**Finding the strain along [001] under uniaxial stress that gives Zn2GaCuS4 (I-42m) its wanted transverse strain**

The task: find the strain along [001] under uniaxial stress that gives Zn2GaCuS4 (I-42m) a transverse strain of -0.5 %, within 0.1 %. We use LDA in CP2K. The available runs use -1.5, -0.75, +0.75 and +1.5 %, and nothing lies in between.

A first run at -0.75 % returns 0.3 %.

So far the value is too high. We know that a crystal that is stretched in one direction usually shrinks across it. This points to +1.5 % as the next setting, and it yields -0.6 %.

With this value inside the tolerance, no further run is needed.

Between the runs, the value would equal -0.5 % exactly at about +1.250 %.